This search goes through 14 crystals of four elements to find one whose maximum zone-centre phonon frequency without LO shift is 1130.12 cm⁻¹, within 20.00 cm⁻¹. Candidates are run one at a time with PBEsol in the unnamed code. The table below lists the mean nearest-neighbour distance of every candidate, as known from earlier calculations.

| candidate | mean nearest-neighbour distance (Å) |
|---|---|
| Ti2Pd3WGe3 (Amm2) | 2.5252 |
| TaWMoP3 (P-6) | 2.4571 |
| TiAlCoPt (P4mm) | 2.5721 |
| Zr2TiNbN4 (P4/mmm) | 2.2181 |
| Mg2BeCd2Te5 (R3m) | 2.6815 |
| HfSiGe2O8 (P3m1) | 1.6967 |
| InAu2BS4 (I-4) | 2.1394 |
| Zr2Ti2SiGe (P4mm) | 2.6098 |
| ZrHfSn2O6 (R3m) | 2.0602 |
| Na2BeSnS4 (I-4) | 2.3103 |
| ZrTiSi3Ge (C2) | 2.6060 |
| Sc2TiSnO7 (Cm) | 1.9077 |
| Nb4Al2CN (P-3m1) | 2.3326 |
| Na2CuPS4 (I-4) | 2.2977 |

Among crystals of four elements, a larger mean nearest-neighbour distance has mostly gone with a lower maximum zone-centre phonon frequency without LO shift in earlier results, and the search uses this to choose the next candidate.

First up is Sc2TiSnO7, with a result of 924.85 cm⁻¹. Too low, so we choose a smaller mean nearest-neighbour distance. The next candidate is HfSiGe2O8 (1.6967 Å), which gives 1129.60 cm⁻¹. This is the crystal the search was looking for.